## On the choice of share of As replaced by Sb that gives TaAsO4 (Pnna) a desired mean nearest-neighbour distance

We ask what share of As replaced by Sb brings the mean nearest-neighbour distance of TaAsO4 (Pnna) to 1.9212 Å, allowing a deviation of 0.0060 Å. The answer is sought through calculations with MACE-MPA-0 in MACE. It should be kept in mind that the available settings are restricted to 0, 25, 50, 75 and 100 %, and no calculation can be performed between or beyond them.

A first calculation at 75 % yields 1.9522 Å. As the result is too high and one run is not enough to tell the direction, we try 25 % next, which gives 1.8979 Å. On a linear estimate based on the last two runs the target lies at roughly 46 %. Of the settings available, 50 % comes closest, and there the result is 1.9228 Å. The value is within the tolerance, so the search stops at this point.

For reference, the table below lists every run discussed so far, arranged in the sequence in which each was made.

| share replaced (%) | mean nearest-neighbour distance (Å) |
|---|---|
| 75 | 1.9522 |
| 25 | 1.8979 |
| 50 | 1.9228 |